**Volume per atom across crystals of two elements**

The question is which of 10 crystals of two elements has a volume per atom of 19.2 Å³, within 1.0 Å³. I calculated the volume per atom for one candidate at a time, with PBE in VASP.

The candidates and their known mean atomic mass:

```json
[
  {"candidate": "RbY2 (P6/mmm)", "mean atomic mass (u)": 88},
  {"candidate": "HgSe4 (P-43m)", "mean atomic mass (u)": 103},
  {"candidate": "Be3Se4 (P-4m2)", "mean atomic mass (u)": 49},
  {"candidate": "Nb5N (I4/m)", "mean atomic mass (u)": 80},
  {"candidate": "Sr3Y (Cu3Au type)", "mean atomic mass (u)": 88},
  {"candidate": "Mg3Be (I4/mmm)", "mean atomic mass (u)": 20},
  {"candidate": "ZrH4 (Cmmm)", "mean atomic mass (u)": 19},
  {"candidate": "TiTe2 (Pmmm)", "mean atomic mass (u)": 101},
  {"candidate": "RuB4 (C2/m)", "mean atomic mass (u)": 29},
  {"candidate": "Ti2C5 (P6/mmm)", "mean atomic mass (u)": 22}
]
```

Among crystals of two elements, a higher mean atomic mass mostly goes with a larger volume per atom. That is what earlier results show. It guided my choice here. Ti2C5 came first. Its volume per atom is 10.3 Å³. The value is too low. Next came Be3Se4, with a higher mean atomic mass of 49 u. That gives 19.0 Å³. This is the one. The search among the crystals stops here.